The question here concerns Mo2SeS3 (Pmn2_1): for what biaxial strain in the (010) plane is its density equal to 5.754 g/cm³, within 0.030 g/cm³? I address it with PET-MAD-S 1.6+D3(BJ), as implemented in UPET. Calculations are available only at the following settings: -3, -1.5, 0, +1.5 and +3 %.

At 0 %, the starting point, the result is 5.459 g/cm³. The value so far is too low. Since stretching a crystal usually lowers its density, I move to -1.5 %, which gives 5.600 g/cm³. A straight line through the last two runs reaches the target at about -3.1 %. The nearest available setting is -3 %, and there I obtain 5.734 g/cm³. With this result inside the tolerance, no further runs are needed. The search took three runs.

Every run mentioned above is listed in the next table, in the sequence in which I carried them out.

| strain (%) | density (g/cm³) |
|---|---|
| 0 | 5.459 |
| -1.5 | 5.600 |
| -3 | 5.734 |